In this example, runs with PBE in CP2K are made at different settings of pressure until the lattice parameter b of NbSe2F (Amm2) lies within 0.0100 Å of 9.8740 Å. For this question, the available settings are 0, 2, 4, 6 and 8 GPa only.

At 0 GPa, the starting point, the result is 10.0665 Å. The value so far is too high. Since pressure usually shortens the lattice parameters, the next setting is 2 GPa, which gives 9.9964 Å. A linear estimate gives about 5.5 GPa. The next run uses the nearest available setting, 6 GPa, and yields 9.8694 Å. Since this value is within the tolerance, no further run is needed. In total, the search took three runs.